**Setting the biaxial strain in the (010) plane to match a wanted strain normal to the plane for ZrTiO4 (Cm)**

This search looks for the biaxial strain in the (010) plane that brings the strain normal to the plane of ZrTiO4 (Cm) to 0.9 % within 0.2 %, using LAMMPS with rigid-ion Morse. Calculations are possible at -2.4, -1.2, +1.2 and +2.4 %, and at no other settings.

We start at -2.4 % and get 1.5 %. The current result is too high. It is known that a crystal that is stretched in a plane usually gets thinner across it, so the search continues with +1.2 %. This gives -0.8 %.

Going by a straight line through the two latest results, the target should be at roughly -1.5 %. So we take -1.2 %, the nearest available, and obtain 0.8 %. This meets the target within the tolerance. The search took three runs in total.